For AgPN2 (I-42d), I look for the pressure at which the density comes to 6.61 g/cm³, within 0.02 g/cm³, using PBEsol in the unnamed code. I can run the calculations at 0, 4, 8, 12 and 16 GPa and at no other settings.

I start at 12 GPa and get 6.71 g/cm³.

So far the value comes out too high. I choose 4 GPa next because pressure raises the density, and it gives 6.48 g/cm³.

A straight line through the last two results points to about 8.5 GPa. I run 8 GPa, the closest setting available, and it gives 6.60 g/cm³.

This lies within the tolerance, so I stop the search.